For NaLaTi2O6 (P4/mmm), the biaxial strain in the (100) plane is varied until the volume per atom equals 11.545 Å³ within 0.030 Å³. Each run uses r2SCAN in VASP. Only the settings -2, -1, 0, +1 and +2 % are accessible to the calculations.

The search starts at 0 %, which gives 11.700 Å³. The current value is too high. Since stretching a crystal usually gives it more volume, the next run moves to -2 %, which gives 11.386 Å³. A straight line through the last two runs reaches the target at about -1.0 %. The nearest available setting is -1 %, which gives 11.543 Å³. With this result inside the tolerance of the target, the search is complete.

The table that follows summarizes every run, in the order in which it was made.

| strain (%) | volume per atom (Å³) |
|---|---|
| 0 | 11.700 |
| -2 | 11.386 |
| -1 | 11.543 |